At which strain along [111] under uniaxial stress does the mean nearest-neighbour distance of SrTiO3 (cubic perovskite) equal 2.117 Å, within 0.001 Å? Rigid-ion Morse calculations in LAMMPS 22 Jul 2025 are used to answer this. Runs are available at -1.2, 0, +1.2 and +2.4 % and at no intermediate or further settings.

Starting at 0 %, the calculated value is 2.124 Å.

It is known that stretching a crystal usually moves its atoms apart. With the current value too high, this points to -1.2 % as the next setting. The run gave 2.116 Å.

This meets the target within the tolerance. The search stops here, with two runs made in total.